The task: find which of 10 crystals that contain yttrium reaches a band gap of 3.555 eV, within 0.200 eV, calculating one candidate at a time with PBEsol in CP2K. The mean nearest-neighbour distance of the candidates, taken from earlier calculations, is listed below.

| candidate | structure | mean nearest-neighbour distance (Å) |
|---|---|---|
| YScN2 | P4/mmm | 2.3419 |
| LaYO3 | C2/m | 2.2934 |
| YAsO4 | I4_1/a | 1.8328 |
| LaYAl2O6 | Imm2 | 1.9874 |
| LaYTaNbO8 | C2 | 1.9682 |
| Y2Ga8Co | P4/mmm | 2.7239 |
| CaYGeH | P-6m2 | 2.4975 |
| YSc2AlN4 | P2/m | 2.2186 |
| LaYGa2O6 | P4/mmm | 2.0737 |
| Y3GeN3O2 | Fmm2 | 2.0556 |

Earlier results for crystals that contain yttrium show that those with a larger mean nearest-neighbour distance mostly have lower values of band gap. This guides the choice. The first result, for YSc2AlN4, is 0.165 eV. Too low. Moving to a smaller mean nearest-neighbour distance, the next candidate is YAsO4 (1.8328 Å), which yields 3.473 eV. This crystal is the one looked for, found after two runs.